Crystals of space group Cmmm: selection of a crystal with a given Debye temperature

This search concerns 10 crystals of space group Cmmm, of which one with a Debye temperature within 9 K of 471 K is to be found. Each candidate is evaluated separately in UPET with PET-OMat-S.

The table below lists the candidates together with their mean atomic mass, which is available beforehand.

| candidate | mean atomic mass (u) |
|---|---|
| Co3RuSi8 | 41.88 |
| Cu3Ru | 72.93 |
| TiNbMo2 | 83.17 |
| Ti6Co2NiW3 | 84.61 |
| Al4NiPt2Ru | 82.23 |
| LaIn2Ni | 106.81 |
| Cd2Co2N | 71.34 |
| VW3 | 150.62 |
| TaW3 | 183.12 |
| Nb3VO8 | 38.14 |

Among crystals of space group Cmmm, a higher mean atomic mass has mostly been found together with a lower Debye temperature in earlier results, and the search is guided accordingly.

Starting with Al4NiPt2Ru, a value of 355 K was obtained. As the last result is too low, Nb3VO8, with a lower mean atomic mass (38.14 u), was calculated next and gave 565 K. A straight line through the last two results put the target at a mean atomic mass of about 57.88 u. Of the remaining candidates, Cd2Co2N came nearest (71.34 u) and gave 238 K. Joining the last two results by a straight line, the target corresponds to a mean atomic mass of approximately 47.68 u. The calculation for Co3RuSi8, the nearest remaining candidate at 41.88 u, gave 467 K. The result lies within the tolerance, and the crystal is taken as the one that was looked for.